### Search among crystals of space group R-3m that contain boron for a given mean nearest-neighbour distance

Calculations with r2SCAN in GPAW were made for one candidate after another, to find among 11 crystals of space group R-3m that contain boron one with a mean nearest-neighbour distance of 1.972 Å within 0.010 Å.

The known values of mean atomic mass for the candidates were:

\begin{tabular}{lr}
\hline
candidate & mean atomic mass (u) \\
\hline
MnB2 & 25.5 \\
B & 10.8 \\
TiMo2B6 & 33.8 \\
NbMo2B6 & 38.9 \\
MoB2 & 39.2 \\
Ge2B13 & 19.1 \\
B6P & 13.7 \\
B13N2 & 11.2 \\
Nb2MoB6 & 38.5 \\
Ta2WB6 & 67.8 \\
GaBAs2 & 57.6 \\
\hline
\end{tabular}

Earlier results for crystals of space group R-3m that contain boron had shown that those with a higher mean atomic mass mostly had a larger mean nearest-neighbour distance. This guided the choice of candidates.

1. The first candidate was MnB2, with a mean nearest-neighbour distance of 1.854 Å.
2. Since the value was below the target, the search moved to a higher mean atomic mass with TiMo2B6, at 33.8 u, which gave 1.943 Å.
3. A linear estimate from the last two results placed the target near a mean atomic mass of 36.5 u. The closest remaining candidate was Nb2MoB6, at 38.5 u, which gave 1.970 Å.

This crystal met the tolerance, and the search stopped after three runs.